The target is a density of states near the Fermi level of 0.58 states/eV per atom for InAs (rock salt), within 0.01 states/eV per atom, and the setting to find is the thickness of a film with (110) faces. The runs used LDA in GPAW. The structures used here were relaxed beforehand with r2SCAN. The available settings for runs are 4, 8, 12 and 16 Å, and no others.

I started at 8 Å, which gives 0.43 states/eV per atom.

Too low. One point does not tell which way to move, so the next run is at 16 Å and gives 0.61 states/eV per atom.

The results at 8 Å and 16 Å bracket the target. At 12 Å, between them, the value is 0.58 states/eV per atom.

That is close enough to 0.58 states/eV per atom, so no further runs are needed.